The aim is to establish the strain along [010] under uniaxial stress for which the volume per atom of FeMo3N4 (P2/m) lies within 0.010 Å³ of 9.688 Å³. To this end, runs at several settings were made with PBE in VASP 6.6.1. Only the settings -3, -1.5, 0, +1.5 and +3 % are accessible to calculation.

The initial run is made at 0 %. It gives 9.821 Å³. The value obtained so far is too high. Since stretching a crystal usually gives it more volume, the next run is made at -1.5 %, which gives 9.750 Å³. A straight line through the last two runs reaches the target at about -2.8 %. The nearest available setting is -3 %, which gives 9.683 Å³. It agrees with the target of 9.688 Å³ within the tolerance, which concludes the search.

A complete list of the runs, arranged in the order in which they were made, is given below.

```
strain (%)	volume per atom (Å³)
0	9.821
-1.5	9.750
-3	9.683
```